Aim: a crystal among 9 single layers with an ionisation energy of 4.6 eV, within 0.1 eV. Method: WC in GPAW, one candidate at a time. The geometries had been relaxed with rev-vdW-DF2 before I ran these calculations. The table below lists the band gap of each candidate, taken from earlier calculations.

```
candidate  band gap (eV)
MoTe2              1.094
SnBiSbTe4          0.650
WTe2               1.111
WSe2               1.639
GaSe               1.931
As3H5O10           3.373
Ge2SeS             1.232
GeSe               1.081
CdMoTeO6           2.992
```

Among single layers, a larger band gap has mostly gone with a higher ionisation energy in earlier results. I let this guide my choice. I begin with CdMoTeO6 and obtain an ionisation energy of 7.9 eV. Since the result exceeds the target, I choose GeSe, with a smaller band gap of 1.081 eV. It yields 4.6 eV. That matches the target of 4.6 eV within the tolerance, and I stop after two runs.